At which biaxial strain in the (001) plane does the maximum zone-centre phonon frequency without LO shift of WO3 (ReO3 type) reach 582 cm⁻¹, within 2 cm⁻¹? Calculations with PBEsol in GPAW 26.7.0 can answer this. Runs were possible at a fixed set of settings only. These were -1, -0.5, 0, +0.5 and +1 %.

A first calculation at 0 % gives 564 cm⁻¹. This falls short of the target. A single run cannot show the trend, so we test +1 %. It gives 560 cm⁻¹. This made things worse. A run on the other side, at −0.5 %, gives 582 cm⁻¹. This is close enough to the target of 582 cm⁻¹. The search stops after three runs.

The following table gathers the runs described above, in the order they were done.

| strain (%) | max. phonon at Γ, no LO shift (cm⁻¹) |
|---|---|
| 0 | 564 |
| 1 | 560 |
| −0.5 | 582 |